At which pressure does the mean nearest-neighbour distance of Li2TaNbO6 (Fm-3m) come to 2.100 Å, within 0.002 Å? Calculations with PBEsol in Quantum ESPRESSO 7.5 are used to answer this. Calculations are available only at the following settings: 0, 2.5, 5, 7.5 and 10 GPa.

At 0 GPa, the first run yields 2.126 Å.

Because pressure usually brings the atoms closer together, a value that is too high points the search towards 5 GPa, where the result is 2.109 Å.

A straight line through the last two runs reaches the target at about 7.6 GPa. The nearest available setting is 7.5 GPa, which gives 2.101 Å.

As this falls within the tolerance, the search is complete.